The target was a band gap of 2.382 eV for TiGeO4 (I-4m2), within 0.010 eV, reached by varying the biaxial strain in the (001) plane. The calculations used rev-vdW-DF2 in CP2K. Runs were possible only at -2.4, -1.2, 0, +1.2 and +2.4 %.

A first calculation at 0 % returned 2.461 eV. The value was above the target. With a single run the direction was unknown, so a second run followed at -1.2 %, giving 2.527 eV. A straight line through the two latest runs gave about +1.4 % for the target, so the next run was at +1.2 %, the closest available. It gave 2.410 eV. Since the last step had not gone far enough, the search continued to +2.4 %, which gave 2.381 eV. As this lay within the tolerance, the search stopped here, having used four runs. The runs, interpolated, gave about +2.36 % as the setting for exactly 2.382 eV.